Using SIESTA at the WC level, I search for the thickness of a film with (110) faces that brings the mean nearest-neighbour distance of GaAs (zinc blende) to 2.4575 Å, with a tolerance of 0.0004 Å. The settings available to me were 4, 8, 12.1 and 16.1 Å, and I have no results in between.

My first run, at 4 Å, gives 2.4192 Å. I began at an extreme of the setting range and obtained a value below the target. That left settings on one side only, and I continued with 12.1 Å, which yielded 2.4583 Å. With the target bracketed by 4 Å and 12.1 Å, I try 8 Å, which lies between the two, and find 2.4572 Å. The result agrees with 2.4575 Å within the tolerance, which concluded the search. In total I made three runs.